A worked search: the effective hole mass of crystals of three elements

Which of 16 crystals of three elements had an effective hole mass of 0.42 mₑ, within 0.07 mₑ? To find out, we calculated the effective hole mass of one candidate at a time, using GLLB-SC in GPAW. Before these calculations, the crystal structures had been relaxed with PBEsol.

The band gap of each candidate was already known from earlier calculations. We listed these values in the table below.

| candidate | band gap (eV) |
|---|---|
| Mg3SbP (P3m1) | 1.80 |
| HfSiO4 (I4_1/amd) | 8.88 |
| Al2InSb3 (Imm2) | 1.68 |
| Si3PbC4 (Amm2) | 1.46 |
| ZrP2S6 (Fdd2) | 3.61 |
| TaAgO3 (cubic perovskite) | 3.49 |
| TiGeO3 (P4mm) | 2.91 |
| AgBiS2 (R-3m) | 1.28 |
| Mg2ZnO3 (I4/mmm) | 4.51 |
| SrMgSe2 (R-3m) | 4.27 |
| Si3GeSn2 (Imm2) | 0.42 |
| Si5SnC6 (Cm) | 1.88 |
| Sc3InN4 (Cmmm) | 2.36 |
| Pb3Te2S (I4/mmm) | 0.71 |
| TlBiBr4 (Cmmm) | 2.46 |
| HfGe3O8 (Immm) | 3.58 |

Among crystals of three elements, a larger band gap had mostly gone together with a larger effective hole mass in earlier results. This pattern helped us decide which candidate to try.

Our first calculation was for HfGe3O8, which gave 1.94 mₑ.

The last value was too high, so we looked for a smaller band gap. With 0.42 eV, Si3GeSn2 fit, and it gave 0.13 mₑ.

We drew a straight line through the last two results. It reached the target at a band gap of about 0.93 eV, so we took Pb3Te2S, the closest remaining candidate at 0.71 eV. It gave 0.16 mₑ.

This was too low, so next we chose a crystal with a larger band gap: Si3PbC4, whose band gap is 1.46 eV. It gave 0.40 mₑ.

Since this matched the target of 0.42 mₑ closely enough, we had found the crystal we wanted.